Computational screening of crystals of space group I4_1/amd that contain oxygen by band gap

One at a time, 10 crystals of space group I4_1/amd that contain oxygen are calculated with HSE06 in the unnamed plane-wave code until one gives a band gap of 3.1 eV within 0.2 eV. From earlier calculations, the volume per atom of every candidate is already known and is given in the following table.

```
candidate  volume per atom (Å³)
BaCu2O2                  16.634
LuVO4                    12.809
SrCu2O2                  14.800
SnO2                     13.528
ZrSiO4                   10.885
BiVO4                    14.273
NbO2                     11.643
HfSiO4                   10.788
Cu2PbO2                  15.164
ScVO4                    11.662
```

Within crystals of space group I4_1/amd that contain oxygen, previous results link a larger volume per atom mostly to a smaller band gap. The next candidate is chosen with this in mind.

Starting with LuVO4 yields 4.6 eV.

Next is BiVO4, whose volume per atom of 14.273 Å³ is larger. Its result is 3.9 eV.

From a straight line through the two latest points, the target lies near a volume per atom of 15.946 Å³. We calculate BaCu2O2, at 16.634 Å³, and obtain 2.6 eV.

The linear estimate for volume per atom is about 15.726 Å³. Of the remaining candidates, Cu2PbO2 (15.164 Å³) is nearest and returns 1.7 eV.

With Cu2PbO2, the rule of thumb based on volume per atom fails, and the result moves away from the target. The search continues. Since the value is too low, SrCu2O2 is tried next, having a smaller volume per atom of 14.800 Å³. It yields 3.2 eV.

With this, the crystal sought is found after five runs.